For 12 crystals of four elements, the minimum direct gap is calculated with LDA+SOC in GPAW, candidate by candidate, until one reaches 0.9 eV within 0.1 eV. A prior relaxation with r2SCAN provided the crystal structures for these calculations. The known mean atomic mass of the candidates is as follows.

```
candidate    structure  mean atomic mass (u)
LiMg2InS4        I-42m                  37.3
Al2CuAuS4          I-4                  55.3
Al3InAsP3         Pmm2                  45.5
Ge3TeSeS          P3m1                  76.1
AlGa5As4P2        Pmm2                  61.4
Al3BAsP3          Pmm2                  32.4
Al3GaAsP3         Pmm2                  39.8
Ga2In2Te3Se       Fmm2                 103.9
AlInAsP           Pmm2                  61.9
Mg2InAgS4        I-42m                  49.9
AlInAsP           P3m1                  61.9
Al2InSbAs2        Imm2                  73.4
```

Among crystals of four elements, a higher mean atomic mass mostly goes with a smaller minimum direct gap, according to earlier results. This guides the choice of candidates.

1. The first candidate is Al3InAsP3, with a minimum direct gap of 1.4 eV.
2. The result lies above the target. Next is AlGa5As4P2, whose mean atomic mass of 61.4 u is higher, and the calculation gives 0.8 eV.

The result is close enough to the target, and the search stops at this crystal.